Task: find the biaxial strain in the (100) plane at which BaCa2Ti3O9 (Cmmm) has a minimum direct gap of 1.985 eV (tolerance 0.007 eV). Method: PBEsol, in VASP. The admissible settings are 0, +0.5, +1 and +1.5 %, and no others.

First result, at +1 %, is 1.935 eV. Since the value is too low and one run cannot show the direction, the next run is at 0 %. It gives 2.026 eV. By a straight line through the last two points, the target lies at about +0.45 %. Next run at +0.5 %, the nearest possible setting, gives 1.986 eV. This is within the tolerance, and the search ends.